### A chosen band gap sought among crystals that contain rubidium

Calculations with LDA in VASP were used to find, among 8 crystals that contain rubidium, one whose band gap is 2.6 eV, within 0.2 eV. One candidate was calculated at a time. The crystal structures had been relaxed with r2SCAN before these calculations were made.

Below, each candidate is given with its mean atomic mass, which was known in advance.

```
candidate	structure	mean atomic mass (u)
CsRbPdBr5Cl	Imm2	84.4
Rb4SiO4	P-1	48.2
RbInTe2	I4/mcm	113.9
Rb2TaBr6	Fm-3m	92.4
RbPF6	R-3	28.8
RbK2Cl3	Immm	45.0
CsRbPdIBr5	Imm2	94.6
Rb2TeCl6	Fm-3m	56.8
```

Earlier results for crystals that contain rubidium show that those with a higher mean atomic mass mostly have a smaller band gap, and this was used to guide the choice of candidates. A value of 0.0 eV was obtained for Rb2TaBr6, the first candidate. To bring the result up, Rb2TeCl6 was taken next, as its mean atomic mass of 56.8 u is lower. It gave 2.4 eV. This lies within the tolerance, and the search was stopped after two runs, with this crystal as the result.